Question: at which strain along [0001] under uniaxial stress does the density of CoPd (R-3m) reach 10.22 g/cm³, within 0.01 g/cm³? We answer this with PET-OMat-S calculations in UPET 0.3.1. Runs can be done at -1, 0, +1 and +2 % and nowhere else. Any answer has to come from one of these settings.

Starting point: 0 %. This gives 10.27 g/cm³. The search stands at a value that is too high. It is known that stretching a crystal usually lowers its density. Following that, the next setting is +2 %. It gives 10.16 g/cm³. Drawing a straight line through the last two results gives about +0.9 %. The next run is at +1 %, the nearest option. The result is 10.22 g/cm³. This value is close enough to the target of 10.22 g/cm³. The search took three runs.

The table below lists every run described above, in the order it was made.

| strain (%) | density (g/cm³) |
|---|---|
| 0 | 10.27 |
| 2 | 10.16 |
| 1 | 10.22 |